Which of 10 crystals of space group Amm2 that contain nitrogen has a formation energy of −1.2831 eV/atom, within 0.0500 eV/atom? The formation energy is calculated for one candidate at a time, with r2SCAN+D3(BJ) in the unnamed code. For every candidate, the mean atomic mass is already available:

```
candidate   mean atomic mass (u)
Al2PN                       24.7
B2SbN                       39.3
B2PN                        16.7
Ga2PN                       46.1
Al2In2As3N                  65.3
Ga3PN2                      44.7
Sr4In2PN                    78.1
Hf2TiNbN2                   87.6
Hf2TiTaN2                  102.3
Hf2TiMoN2                   88.1
```

We choose by mean atomic mass. For crystals of space group Amm2 that contain nitrogen, a higher mean atomic mass has mostly gone with a lower formation energy.

The first candidate is Ga2PN. Its formation energy comes out as 0.0381 eV/atom. Too high. Next is Hf2TiTaN2, whose mean atomic mass is higher (102.3 u). The result is −1.3154 eV/atom. This crystal matches the target. The search ends.